Runs with AM05 in SIESTA 5.4.2 are made on 9 crystals that contain tellurium, one candidate at a time, to find one with a volume per atom of 21.46 Å³ to within 0.40 Å³. The mean atomic mass of every candidate is already known and is listed below.

<table>
<tr><th>candidate</th><th>structure</th><th>mean atomic mass (u)</th></tr>
<tr><td>Cu2TeSe</td><td>P-6m2</td><td>83</td></tr>
<tr><td>Sn2Pb6Te5Se3</td><td>Amm2</td><td>147</td></tr>
<tr><td>Pb3Te2Se</td><td>P-3m1</td><td>159</td></tr>
<tr><td>CoTe2</td><td>CdI2 type</td><td>105</td></tr>
<tr><td>Ga2TeS</td><td>P4/mmm</td><td>75</td></tr>
<tr><td>Ga3In5Te8</td><td>C2</td><td>113</td></tr>
<tr><td>VTe</td><td>Cmcm</td><td>89</td></tr>
<tr><td>CoNiTe4</td><td>P-3m1</td><td>105</td></tr>
<tr><td>NaLiBi2Te4</td><td>I-4m2</td><td>120</td></tr>
</table>

Previous results suggest that, for crystals that contain tellurium, the volume per atom is mostly larger where the mean atomic mass is higher. Candidates are picked with this in mind. The first candidate is NaLiBi2Te4, and its volume per atom comes out as 30.99 Å³. Above target, hence a candidate with a lower mean atomic mass: Ga2TeS, with 75 u, giving 21.63 Å³. This crystal meets the target of 21.46 Å³, so no further candidates need checking.